Which of 11 crystals that contain germanium has a Debye temperature of 427.3 K, within 10.0 K? To answer this, the Debye temperature was calculated for one candidate at a time with PBE in CP2K 2026.2.

From earlier calculations, the mean nearest-neighbour distance is already known for every candidate. These values are collected below.

| candidate | mean nearest-neighbour distance (Å) |
|---|---|
| Si6GeSn5 (P31m) | 2.5498 |
| HfGe2SnO8 (C222) | 1.9582 |
| Si2Ge3Sn (I-4m2) | 2.4865 |
| Ge2SeS (R-3m) | 2.7612 |
| GePb (wurtzite) | 2.7872 |
| GeSn (wurtzite) | 2.6915 |
| Si4GeC3 (P-43m) | 2.0057 |
| HfRu2Ge (P4/mmm) | 2.7067 |
| Ge3Pb (P-6m2) | 2.5565 |
| YNbGe2O8 (I-4) | 1.8652 |
| Ge4TeS3 (Pm-3m) | 2.8152 |

In earlier results for crystals that contain germanium, a larger mean nearest-neighbour distance usually came with a lower Debye temperature. Candidates were selected with this in mind.

For Si2Ge3Sn, the first candidate, the result is 363.2 K. Since the value is below the target, the next choice is HfGe2SnO8, whose mean nearest-neighbour distance is smaller at 1.9582 Å. The result is 430.2 K. This crystal is therefore the one sought, and the search ends here.